Search over biaxial strain in the (0001) plane for a target volume per atom of SiGe (R3m)

Calculations with Tersoff in LAMMPS are used to find the biaxial strain in the (0001) plane at which the volume per atom of SiGe (R3m) comes to 21.800 Å³, within 0.040 Å³. The runs are limited to 0, +0.8, +1.6 and +2.4 %, and no other settings can be calculated.

A first run was made at +0.8 %, giving 21.539 Å³. The value obtained so far is too low. Since stretching a crystal usually gives it more volume, the next run is made with +1.6 %, which gives 21.808 Å³. The tolerance is met, so the search is ended here.